Here I looked for the strain along [111] under uniaxial stress that gives Rh (fcc) a density of 12.50 g/cm³, allowing a deviation of 0.01 g/cm³. All runs used r2SCAN in VASP. Since the calculations can only be done at -1.2, 0, +1.2 and +2.4 %, the question really comes down to which of these settings gets closest.

A first run at +2.4 % gives 12.23 g/cm³. The current result is too low, and stretching a crystal usually lowers its density. Putting those two together, the next setting to try was 0 %. It gave 12.41 g/cm³. A straight line through the last two runs reaches the target at about -1.2 %. The nearest setting available is -1.2 %, which gives 12.50 g/cm³. That is close enough to 12.50 g/cm³, so no further runs were needed.

If it helps, this table lists each run from the first to the last.

| strain (%) | density (g/cm³) |
|---|---|
| 2.4 | 12.23 |
| 0 | 12.41 |
| -1.2 | 12.50 |